### Finding the strain along [0001] under uniaxial stress that gives MgCd5S6 (P31m) the wanted band gap

At which strain along [0001] under uniaxial stress does the band gap of MgCd5S6 (P31m) reach 1.85 eV, within 0.01 eV? I answer this question with r2SCAN calculations in VASP. For this question, I am limited to 0, +1, +2 and +3 %.

A run at 0 % comes first, and it yields 1.97 eV. At the extreme setting I started from, the result was too high. With just one direction left open, +2 % is next, and it gives 1.89 eV.

The linear estimate from the last two runs puts the target at about +3.0 %. The nearest setting I can use is +3 %, and there I get 1.85 eV. This is within the tolerance, so the search ends here.

Here, in the order in which I made them, are all the runs discussed so far.

| strain (%) | band gap (eV) |
|---|---|
| 0 | 1.97 |
| 2 | 1.89 |
| 3 | 1.85 |